Strain along [001] under uniaxial stress required for a target volume per atom in BaSnO3 (cubic perovskite)

The aim is to find the strain along [001] under uniaxial stress at which BaSnO3 (cubic perovskite) has a volume per atom of 13.86 Å³, to within 0.01 Å³. Calculations were performed with B1WC using VASP. Results exist for the settings -1, 0, +1 and +2 % only. Intermediate settings were not computed.

The search begins at −1 %, where the result is 13.72 Å³. As stretching a crystal usually gives it more volume, and the value obtained so far was too low, the search continued with 0 %. The result was 13.79 Å³. From the last two points, a linear estimate puts the target at roughly +1.0 %. The nearest setting is +1 %, where the result is 13.86 Å³. The search therefore ends, having required three runs in total.

A complete list of the runs described above follows, arranged in the order of execution.

| strain (%) | volume per atom (Å³) |
|---|---|
| −1 | 13.72 |
| 0 | 13.79 |
| 1 | 13.86 |